I wanted to know at which share of Zn replaced by Cd the mean nearest-neighbour distance of ZnS (wurtzite) would come to 2.3367 Å, within 0.0100 Å. This was worked out with LDA calculations in CP2K. Calculations could be done only for the settings 0, 33.3, 66.7, 83.3 and 100 %, and no values between or beyond these were available.

I started at 100 %, which gave 2.5118 Å.

Since the first run had been at the end of the available settings and its value was too high, the remaining candidates all lay on one side. Running 66.7 % next gave 2.3712 Å.

The last step had gone in the right direction but not far enough, so the next run was at 0 %, further on. This gave 2.2986 Å.

A linear estimate from the last two runs put the target at about 35 %. The closest setting available was 33.3 %, and the run there gave 2.3357 Å.

This was within the tolerance of the target, so the search ended.